### Screening crystals that contain aluminium for a specified minimum direct gap

It was to be found which of 13 crystals that contain aluminium reaches a minimum direct gap of 1.00 eV, within 0.20 eV. For this, the candidates were calculated one at a time with GLLB-SC, using GPAW. Before these calculations, the structures were relaxed with PBEsol. The following table lists the mean atomic mass of each candidate, as already known:

```
candidate,structure,mean atomic mass (u)
AlIn2As3,I-4m2,80.23
Al3In5AsP7,Cm,59.17
Ga3AlAs4,P-4m2,66.98
Al2SbAs,P3m1,62.66
Al2SbP,R3m,51.67
Y2AlN3,Immm,41.14
AlAs,wurtzite,50.95
Sc3AlN4,P-6m2,27.23
AlB2N3,I-4m2,15.10
ScAlGaInO6,R3,35.25
AlGaIn2P4,Cm,56.28
GaAl3N4,P3m1,25.84
Al3InP4,Pm,39.96
```

Among crystals that contain aluminium, earlier results indicate that the minimum direct gap is mostly smaller where the mean atomic mass is higher. This served as a guide in the search.

The first candidate taken was Ga3AlAs4, and its minimum direct gap came out as 1.47 eV. To bring the result down, AlIn2As3 was taken next, as its mean atomic mass of 80.23 u is higher. It gave 0.96 eV. The target of 1.00 eV is met within the tolerance, so this crystal is the one that was sought.